The question for TaC (rock salt) is at which share of Ta replaced by Ti its density reaches 7.8 g/cm³, within 0.5 g/cm³. We answer it with PET-OMAD-S calculations in UPET 0.3.1. The choice is restricted to the settings we can actually run, which are 0, 25, 50, 75 and 100 %.

The first run, at 100 %, gives 5.0 g/cm³.

The starting run used an end-of-range setting, and the result undershot. Only one side is left to try, so 75 % comes next, with a result of 7.6 g/cm³. Close enough to the target of 7.8 g/cm³, so we are done after two runs.